A search among crystals that contain indium for a given longitudinal speed of sound

This page tracks a search through 10 crystals that contain indium for a longitudinal speed of sound of 5.615 km/s within 0.100 km/s, with each candidate calculated separately in SevenNet at the SevenNet-0 level.

We start from the mean nearest-neighbour distance of each candidate, which earlier calculations provide, as shown in the following table.

```
candidate,structure,mean nearest-neighbour distance (Å)
In5AsP4,Imm2,2.580
Al2In3As4P,Imm2,2.517
Sc3GaInN5,R3m,2.235
Y2Sc4Al3InN10,C2/m,2.160
ScGa2InO6,P3m1,2.037
AlGaInAs3,P3m1,2.511
Al5InSbAs4P,Cm,2.468
Al2In2BiAs3,R3m,2.587
In8Sb3As2P3,Pm,2.651
AlGa2InO6,Cm,1.900
```

Among crystals that contain indium, a larger mean nearest-neighbour distance has mostly gone together with a lower longitudinal speed of sound in earlier results. We use this to choose the next candidate.

A first calculation for Sc3GaInN5 gives a longitudinal speed of sound of 6.997 km/s. Because the result is too high, we choose AlGaInAs3 next, whose mean nearest-neighbour distance of 2.511 Å is larger. Its value is 4.173 km/s. The linear estimate from the last two results is a mean nearest-neighbour distance of about 2.370 Å, so we take Al5InSbAs4P, whose mean nearest-neighbour distance of 2.468 Å is nearest among those left. It gives 5.006 km/s. The search ends here without a match. Going by the results so far and the rule that guided the search, the crystal we are after should have a mean nearest-neighbour distance between 2.235 Å and 2.468 Å, but none of the candidates we have not yet tried falls in that range. The closest result came from Al5InSbAs4P, at 5.006 km/s.